The following question is considered: at which share of B replaced by C is a lattice parameter b of 2.94 Å obtained for Fe3NiB4 (Pm), within 0.01 Å? It is answered by calculations with SevenNet-0 in SevenNet. The settings open to calculation are restricted to 0, 6.25, 12.5 and 25 %.

The first run, at 25 %, gives 2.77 Å.

The first run was made at the outermost setting available, and the value it gave lies below the target. Only settings on one side therefore remain, and the next run is made at 6.25 %, which gives 2.96 Å.

The results at 6.25 % and 25 % bracket the target. A run is therefore made at 12.5 %, between them, and yields 2.94 Å.

The tolerance is thereby met, and no further runs are needed.